The aim is to find the pressure at which Ge2Sb2Te5 (P-3m1) has a density of 6.33 g/cm³, to within 0.01 g/cm³. The runs use PBE+D3(BJ) in the unnamed plane-wave code. We can only run the calculations at -1, 0, 0.3, 0.7, 1.5, 3, 5, 7.5 and 10 GPa.

The first run, at 0 GPa, gives 6.30 g/cm³.

So far the result is too low. We know that pressure raises the density, so the next run uses 1.5 GPa. It gives 6.71 g/cm³.

The results at 0 GPa and 1.5 GPa enclose the target. Next comes 0.7 GPa, between them, which gives 6.38 g/cm³.

With 0 GPa and 0.7 GPa on either side of the target, we try 0.3 GPa in between and get 6.33 g/cm³.

That result is close enough to the target of 6.33 g/cm³, and we stop after four runs.